Searching crystals that contain scandium for a target formation energy

Among 12 crystals that contain scandium, we look for a formation energy of -3.13 eV/atom within 0.10 eV/atom, computing each candidate with SevenNet-l3i5 in SevenNet 0.13.0. For each candidate we already know the mean atomic mass, given below:

```
candidate,structure,mean atomic mass (u)
MgScAu2,Heusler,115.80
BaSc2NbO6,R32,41.61
ScInO3,Cm,41.55
ScGaO3,Cm,32.54
LaMgScO4,I4mm,38.88
ScAlO3,Cm,23.99
CaSc2TiO6,R3,27.39
YScN2,C2/m,40.47
Sc2Ti2O7,Fd-3m,27.06
LaScAl4,Pmma,48.63
ScVNi2,P4/mmm,53.32
YSc2In2N5,Cmcm,47.85
```

Earlier results for crystals that contain scandium show that those with a higher mean atomic mass mostly have a higher formation energy. This guides the choice of the next candidate.

The search opens with ScVNi2. Its formation energy is -0.30 eV/atom.

Too high. Next comes ScAlO3, with a lower mean atomic mass of 23.99 u. We obtain -3.14 eV/atom.

The result lies within the tolerance. We take this crystal as the answer and end the search.